**Finding the strain along [100] under uniaxial stress at which ZrIn2F6 (C2/m) reached a chosen uniaxial stress**

The task was to find the strain along [100] under uniaxial stress that brought the uniaxial stress of ZrIn2F6 (C2/m) to 0.247 GPa, within 0.050 GPa. Each run was a PBEsol calculation done in the unnamed plane-wave code. We restricted ourselves to -2, -1, +1 and +2 %, because no calculations could be carried out at any other setting.

The first run, at -2 %, gave -0.588 GPa. At this point the value was too low. We knew that more stretching needs more tensile stress, so we chose -1 % as the next setting, on the side that this pointed to. It gave -0.271 GPa.

Using a linear estimate from the last two runs, we expected the target at about +0.6 %. The run at +1 %, the nearest available setting, gave 0.237 GPa. Since this was close enough to the target of 0.247 GPa, no further runs were needed.